Screening of crystals of space group R-3m for a given degree of spin polarisation near the Fermi level

The goal is a crystal with a degree of spin polarisation near the Fermi level of 100.10 %, within 2.00 %. The candidates are 8 crystals of space group R-3m. We compute them one after another with optB86b-vdW in VASP. Structural relaxation preceded these calculations and used PBEsol.

The mean atomic mass is already known for every candidate, as listed below.

```
candidate  mean atomic mass (u)
FePd3                      93.8
FeCo3                      58.2
FePt3                     160.3
Mn3Fe4                     55.5
FeNi                       57.3
NiRh                       80.8
FeNi3                      58.0
NaNiO2                     28.4
```

Previous results on crystals of space group R-3m indicate that the degree of spin polarisation near the Fermi level is mostly lower where the mean atomic mass is higher. The search relies on this trend.

We start with NiRh, which gives 16.32 %.

The value lies below the target, so we move to a lower mean atomic mass. NaNiO2 has 28.4 u and gives 99.66 %.

It matches 100.10 % within the tolerance. The search ends after two runs.